We're looking through 12 crystals of space group Amm2 for a band gap of 1.7 eV, with a tolerance of 0.1 eV. The band gap of each candidate is calculated with r2SCAN in VASP 6.6.1 as we go.

We can write down the formation energy for each candidate, since earlier calculations already give it:

| candidate | formation energy (eV/atom) |
|---|---|
| Cs2PdBr3Cl | −1.53 |
| TaNbVN3 | −1.32 |
| ZrHfSi2O8 | −2.90 |
| NbWSi2Ge2 | −0.20 |
| MgZnSn4O10 | −1.94 |
| NaLiTa2Se6 | −0.85 |
| In8Ge2Sb4SeS | −0.26 |
| AlGa3Sb4 | −0.23 |
| TaNbVCN2 | −0.94 |
| La3ScO6 | −3.76 |
| W3MoSi7Ge | −0.28 |
| Hf3SnO8 | −3.34 |

Going by earlier results for crystals of space group Amm2, those whose formation energy is higher mostly have a band gap that is smaller. That steers the next pick.

The first candidate is TaNbVN3, and it gives 0.0 eV. Below the target. Next is ZrHfSi2O8, whose formation energy is lower at −2.90 eV/atom, giving 3.6 eV. A linear estimate from the last two results suggests a formation energy of roughly −2.07 eV/atom. The nearest remaining candidate is MgZnSn4O10, with −1.94 eV/atom, and it gives 2.0 eV. Taking a straight line through the last two results, the target lands at a formation energy near −1.76 eV/atom, so we try Cs2PdBr3Cl, at −1.53 eV/atom, and get 1.7 eV. This is the crystal that meets 1.7 eV, and we stop.